For Co4Cu (Cm), the density is to be brought to 9.473 g/cm³ within 0.005 g/cm³ by choosing the strain along [100] under uniaxial stress. Runs use PBEsol in VASP 6.6.1. No setting other than -3, -2, -1 and 0 % can be run.

Starting at 0 %, the value comes out at 9.435 g/cm³. So far the result is too low. It is known that stretching a crystal usually lowers its density. The search therefore moves to -1 %, which gives 9.472 g/cm³. This lies close enough to the target of 9.473 g/cm³, and the search stops after two runs.